We sought the pressure at which the band gap of ScAlIn4N6 (P3m1) reaches 1.852 eV, within 0.020 eV, using HSE06 calculations in the unnamed code. The calculations used structures that had previously been relaxed with PBEsol. The accessible settings are restricted to 0, 5, 10, 15 and 20 GPa.

At 10 GPa, the first calculation gave 1.929 eV. The result exceeded the target. A second run at 20 GPa was needed to see which way to move, and it gave 2.063 eV. A linear estimate from the last two runs places the target near 4.3 GPa. We used the nearest available setting, 5 GPa, and obtained 1.839 eV. This meets the tolerance. In total, the search required three runs.